# Biaxial strain in the (001) plane as a control on the strain normal to the plane of Al3Pt5 (Pbam)

The aim is to find the biaxial strain in the (001) plane at which Al3Pt5 (Pbam) attains a strain normal to the plane of 1.984 %, to within 0.300 %. Calculations with MEAM in LAMMPS 22 Jul 2025 provide the answer. Runs are available at -2.4, -1.2, +1.2 and +2.4 % and at no other settings.

We begin at −1.2 % and obtain 1.373 %.

The value so far is too low. Since a crystal that is stretched in a plane usually gets thinner across it, the search moves to −2.4 %, which gives 2.770 %. The neighbouring settings −2.4 % and −1.2 % give results on either side of 1.984 %, but neither falls within the tolerance. The closer of the two is −1.2 %, with 1.373 %. A straight line between the two results reaches the target at about −1.7 %.